### Bulk modulus among crystals that contain silicon

Among 12 crystals that contain silicon, the target is a bulk modulus of 302.5 GPa to within 4.0 GPa. Calculations use SevenNet-l3i5 in SevenNet and treat one candidate at a time. The table below lists the volume per atom of every candidate, taken from earlier calculations.

| candidate | structure | volume per atom (Å³) |
|---|---|---|
| PdPtSiGe | Pmn2_1 | 16.08 |
| Hf3CoNiSi3 | Cmc2_1 | 15.25 |
| Hf2SiSnO8 | Pmmn | 11.41 |
| HfCoSi2 | Pmma | 15.06 |
| SiC | rock salt | 8.31 |
| ZrTi3Si4 | Pmmm | 15.66 |
| Ni3PdSi3Ge | Pm | 13.24 |
| NiIrSi4 | R-3m | 14.61 |
| Co3PdSi3Ge | Pm | 12.93 |
| Mg2SiGeO6 | R3 | 9.55 |
| Pd3IrSi4 | Pm | 15.05 |
| CdSi2SnO6 | C2/c | 13.37 |

For crystals that contain silicon, earlier results indicate that the bulk modulus is mostly lower where the volume per atom is larger. The choice of candidates follows this trend.

The first candidate is Pd3IrSi4, with a bulk modulus of 156.5 GPa. The result falls short of the target. Moving to a smaller volume per atom, we take SiC (8.31 Å³), which gives 303.7 GPa. The target of 302.5 GPa is reached with SiC, at 303.7 GPa, after two runs.